We sought the biaxial strain in the (001) plane at which the birefringence of Ge2SiN4 (I-42d) reaches 0.008, within 0.002. The birefringence was calculated with PBEsol in VASP. Only -1.5, -1, -0.5 and 0 % are available as settings for the runs.

Starting at 0 %, we obtain -0.007. Since the first run used an extreme setting and came out too low, the search could only continue in one direction. -1 % was next and gave 0.012.

Between -1 % and 0 % the result crosses the target, so the next setting is -0.5 %. It gives 0.002. The target of 0.008 lies between the results for -1 % and -0.5 %. These settings are neighbours. Neither result is within the tolerance, so the search ends without a match. The closest result, 0.012, came from -1 %. Interpolating linearly between the two gives about -0.80 %.